You want to know which of 10 crystals of space group Pnma comes to a density of 6.641 g/cm³, give or take 0.200 g/cm³. I work through them one at a time with PET-OMAD-S in UPET.

Each candidate's mean atomic mass, already known beforehand, is in the table below.

\begin{tabular}{lr}
\hline
candidate & mean atomic mass (u) \\
\hline
Cs2S & 99.29 \\
TlAgTe & 146.62 \\
LaGe & 105.77 \\
RbCaI3 & 101.25 \\
Ca2In & 64.99 \\
K2S & 36.75 \\
Sc2PbTe4 & 115.36 \\
Rb2S & 67.67 \\
PdGe & 89.53 \\
SrH2 & 29.88 \\
\hline
\end{tabular}

Earlier results for crystals of space group Pnma show that those with a higher mean atomic mass mostly have a higher density, and I use that to guide the choice.

The first candidate is Cs2S, with a density of 4.303 g/cm³. That is too low, so I take a crystal with a higher mean atomic mass next: TlAgTe, whose mean atomic mass is 146.62 u. It gives 9.050 g/cm³. From the last two results, a straight line gives about 122.60 u for the mean atomic mass. I take Sc2PbTe4 (115.36 u), the nearest candidate left, and get 6.503 g/cm³. It falls within the tolerance, so this crystal is the one, found after three runs.